## Setting the density of Zn3CdO4 (P3m1) by adjustment of biaxial strain in the (0001) plane

At which biaxial strain in the (0001) plane does the density of Zn3CdO4 (P3m1) come to 5.79 g/cm³, within 0.01 g/cm³? Calculations with MACE-MPA-0, performed in MACE, are used to answer this. Only the following settings can be evaluated: -1.5, -0.75, 0, +0.75 and +1.5 %.

An initial run is made at 0 % and gives 5.74 g/cm³. At this stage the result is too low. It is known that stretching a crystal usually lowers its density. The search therefore moves to -1.5 %, where the value is 5.84 g/cm³. A linear estimate from the last two runs places the target near -0.75 %. The run is therefore made at -0.75 %, the closest available setting, and gives 5.79 g/cm³. The result is close enough to the target, and the search stops after three runs.